We sought to identify which of 15 crystals that contain gold has a maximum zone-centre phonon frequency without LO shift of 232 cm⁻¹, to within 20 cm⁻¹, by calculating the maximum zone-centre phonon frequency without LO shift of one candidate at a time with MACE-MPA-0 in MACE. The mean atomic mass, which is already known for every candidate, is listed below.

```
candidate     structure  mean atomic mass (u)
Au3Bi2PS6         P-3m1                102.68
InAu3        Cu3Au type                176.43
Ta2Au2P3Cl3        Amm2                 95.51
Zn4CdAu2Pt         R-3m                120.37
AuPd2Sn          P4/mmm                132.13
AuPd3SnBi          P3m1                140.65
YInAu2          Heusler                149.42
FeAuPd6          P4/mmm                111.42
LaAl7Au3           R-3c                 83.52
GaAuTeSe         P4/mmm                118.32
V8Au             I4/mmm                 67.17
InAuS2             R-3m                 93.98
LiAu7O4            C2/m                120.81
NiAuPd2Ge2        P-6m2                102.29
ScZnAuO4            R3m                 53.04
```

Among crystals that contain gold, earlier results show that a higher mean atomic mass generally goes with a lower maximum zone-centre phonon frequency without LO shift. This trend guided the choice of candidates. GaAuTeSe was calculated first, with a maximum zone-centre phonon frequency without LO shift of 135 cm⁻¹. To raise the value, a candidate with a lower mean atomic mass was selected. NiAuPd2Ge2, with 102.29 u, gave 217 cm⁻¹. As the value lies within the tolerance, this is the crystal sought, found after two runs.